### Which biaxial strain in the (0001) plane gives WS2 (P6_3/mmc) the wanted volume per atom

The volume per atom of WS2 (P6_3/mmc) is to be brought to 17.6 Å³ (tolerance 0.1 Å³) by varying the biaxial strain in the (0001) plane. Each run uses LDA in SIESTA 5.4.2. Runs can be set up at -2, -1, 0, +1 and +2 %. Intermediate settings are not possible.

Run 1, at 0 %, gives 17.0 Å³. The value is too low. Stretching a crystal usually gives it more volume, so the search moves to +1 %, which gives 17.2 Å³. From a linear estimate through the last two points, the target lies at about +3.0 %. The nearest setting available is +2 %, which gives 17.5 Å³. The target was 17.6 Å³, and this result is within tolerance. Done.